Find the thickness of a film with (11-20) faces at which NbN (WC type) has a mean nearest-neighbour distance of 2.1193 Å, within 0.0020 Å. The runs use LDA in VASP 6.6.1. We may compute the crystal at 5.8, 7.3, 8.7 and 10.2 Å and at no other setting.

A first run at 8.7 Å yields 2.1311 Å. One run above the target fixes no direction, so a second is made at 5.8 Å, giving 2.0922 Å.

Between 5.8 Å and 8.7 Å the result crosses the target, so the next setting is 7.3 Å. It gives 2.1204 Å. This is within the tolerance, and the search stops here, after three runs.